**Locating the strain along [11-20] under uniaxial stress that yields a desired minimum direct gap for WS2 (P6_3/mmc)**

We determine the strain along [11-20] under uniaxial stress at which WS2 (P6_3/mmc) attains a minimum direct gap of 1.84 eV to within 0.01 eV, using PBE+D3(BJ) in GPAW. The accessible settings are restricted to -2.4, -1.2, 0, +1.2 and +2.4 %.

A first calculation at +2.4 % returns 1.70 eV. The opening run at the edge of the range produced a value that is too low. With one side excluded, the search continues at +1.2 %, which yields 1.77 eV.

Linear estimation from the two latest runs gives about 0.0 %. The nearest available setting is 0 %, which returns 1.83 eV. This lies within the tolerance, and the search ends after three runs.

The table below summarizes every run in chronological order.

| strain (%) | minimum direct gap (eV) |
|---|---|
| 2.4 | 1.70 |
| 1.2 | 1.77 |
| 0 | 1.83 |